The question addressed is which of 14 crystals that contain calcium has a band gap of 3.48 eV, within 0.20 eV. The band gap is calculated one candidate at a time with PBE in Quantum ESPRESSO.

The following table lists the mean nearest-neighbour distance of the candidates, taken from earlier calculations.

| candidate | mean nearest-neighbour distance (Å) |
|---|---|
| CaMg3O4 (Pm-3m) | 2.223 |
| CaYAl8 (Cmmm) | 2.717 |
| Ca2Ti2SO5 (Amm2) | 2.006 |
| CaB6 (Pm-3m) | 1.869 |
| CaLi2MgP2O8 (P-3) | 1.716 |
| CaZrO3 (P4mm) | 2.095 |
| Ca2SnPb3Sb2 (P-4m2) | 3.421 |
| CaHfTiPbO6 (P-42c) | 2.114 |
| BaCaTi2O6 (I4mm) | 2.014 |
| SrCa3Pb12 (Im-3m) | 3.495 |
| CaMgSi2O6 (C2/c) | 1.745 |
| Ca2Sn (Pnma) | 3.218 |
| CaPbS2 (P4/mmm) | 2.934 |
| CaMn2Ge2 (I4/mmm) | 2.573 |

The selection is guided by a trend seen in earlier results for crystals that contain calcium: where the mean nearest-neighbour distance is larger, the band gap is mostly smaller.

A first calculation was made for CaPbS2, giving 0.77 eV. To bring the result up, a candidate with a smaller mean nearest-neighbour distance is needed. The next calculation is for CaZrO3, with a mean nearest-neighbour distance of 2.095 Å, and gives 3.56 eV. This crystal is therefore taken to be the one sought, and the search is concluded after two runs.